Among 13 films that contain silicon, one with a work function of 4.381 eV, within 0.030 eV, was to be found. Candidates were calculated one at a time with PBEsol in GPAW. Listed below is the mean nearest-neighbour distance of each candidate, taken from earlier calculations.

| candidate | crystal structure | film | mean nearest-neighbour distance (Å) |
|---|---|---|---|
| TiNbSi2Ge2(100) | C2 | 8.5 Å | 2.550 |
| ZrTiSi4(001) | C2/m | 14.4 Å | 2.501 |
| LaCu2Si2(100) | I4/mmm | 8.2 Å | 2.503 |
| TaW2Si4Ge2(010) | Cm | 6.9 Å | 2.562 |
| ZrCuSi2(100) | P4/nmm | 7.4 Å | 2.452 |
| Si2GeC(11-20) | R3m | 8.4 Å | 2.018 |
| TiTaSi2Ge2(100) | C2 | 6.4 Å | 2.567 |
| TaSiGe(001) | – | 8 Å, Ge at the surface | 2.650 |
| WMoSi4(110) | Cmme | 3.9 Å | 2.402 |
| SiGeC(11-20) | P3m1 | 6.6 Å | 1.958 |
| TiSiGe(001) | C2/c | 4.3 Å | 2.504 |
| TiNbSi4(110) | F222 | 8.3 Å | 2.517 |
| TiTaSi4(010) | Amm2 | 3.5 Å | 2.476 |

For films that contain silicon, a larger mean nearest-neighbour distance has been found in earlier results to go mostly with a smaller work function. The choice was guided by this. The search was started with TiNbSi2Ge2(100), which gave 4.294 eV. Too low a result was obtained, and the next candidate, ZrTiSi4(001), was picked for its smaller mean nearest-neighbour distance of 2.501 Å. Its result is 4.227 eV. For ZrTiSi4(001), the result went the wrong way, which shows that the mean nearest-neighbour distance does not decide everything. The search was continued from there. To bring the result up, ZrCuSi2(100) was taken next, as its mean nearest-neighbour distance of 2.452 Å is smaller. It gave 4.386 eV. With this value the target of 4.381 eV is reached within the tolerance, and this crystal was taken as the answer after three runs.